**Looking through crystals of space group P6/mmm for a given elastic constant C44**

Among 9 crystals of space group P6/mmm, which one reaches an elastic constant C44 of 29.2 GPa, to within 3.0 GPa? Candidates are calculated one by one with PBEsol in the unnamed code.

Below, the candidates are listed with their volume per atom, taken from earlier calculations.

| candidate | volume per atom (Å³) |
|---|---|
| GaIr3Ge2 | 16.805 |
| Cu2Mo | 12.592 |
| ThLaAg4 | 22.609 |
| ThV2H2 | 12.291 |
| BaLi5 | 28.099 |
| NaHg2 | 23.206 |
| ZnCo | 13.804 |
| Cu3W4 | 13.703 |
| LuB2 | 10.861 |

For crystals of space group P6/mmm, earlier results suggest that a larger volume per atom mostly goes with a lower elastic constant C44, and the choice of candidates follows this.

1. I start with GaIr3Ge2, which gives 78.7 GPa.
2. Since the value is too high, a larger volume per atom is needed. ThLaAg4 has 22.609 Å³ and gives 27.8 GPa.

The search is complete after two runs, since this crystal is the one that was looked for.